**Tuning the mean nearest-neighbour distance of ZrHfN2 (P-6m2) by varying the biaxial strain in the (0001) plane**

For ZrHfN2 (P-6m2), a mean nearest-neighbour distance of 2.247 Å is wanted, with a tolerance of 0.001 Å. The biaxial strain in the (0001) plane is changed from run to run, and the mean nearest-neighbour distance is calculated each time with PBEsol in ABINIT 10.8.3. Runs are restricted to a fixed set of settings, namely -3, -2, -1 and 0 %.

First, the calculation is run at 0 %, giving 2.258 Å. A value that is too high has been obtained. As stretching a crystal usually moves its atoms apart, the next run is made at -1 %. This run yields 2.247 Å. The required accuracy has been reached, and the search is finished with two runs.